**Choosing the strain along [001] under uniaxial stress that gives TiRu (CsCl type) a wanted Fermi velocity**

The task is to find the strain along [001] under uniaxial stress that gives TiRu (CsCl type) a Fermi velocity of 6.67 ×10⁵ m/s. The result may differ from the target by 0.01 ×10⁵ m/s. Each run uses LDA in SIESTA. We can run calculations at the following settings only: 0, +1, +2 and +3 %.

The first setting tried is 0 %. The calculation gives 6.80 ×10⁵ m/s.

With the starting setting at the edge of what is available and its result above the target, the search can only proceed in one direction. It moves to +2 %, where the calculation returns 6.67 ×10⁵ m/s.

This value is close enough to 6.67 ×10⁵ m/s. The search ends after two runs.